## Finding the pressure that gives GaN (wurtzite) a chosen lattice parameter a

The question is at which pressure the lattice parameter a of GaN (wurtzite) reaches 3.1464 Å, within 0.0020 Å. Calculations with Stillinger-Weber in LAMMPS 22 Jul 2025 answer it. Each run must use one of the settings 0, 3, 6 and 9 GPa.

Starting at 0 GPa gives a value of 3.1906 Å.

The result up to now is too high. The relevant fact is that pressure usually shortens the lattice parameters. This points toward 6 GPa. At 6 GPa the value is 3.1608 Å.

The last two runs define a straight line. It meets the target at about 8.9 GPa. At 9 GPa, the nearest setting, the value is 3.1468 Å.

The run at 9 GPa gives 3.1468 Å. This is close enough to 3.1464 Å. In total, three runs were needed.

The table below lists all runs in the order in which they were made.

```
pressure (GPa)   a (Å)
0               3.1906
6               3.1608
9               3.1468
```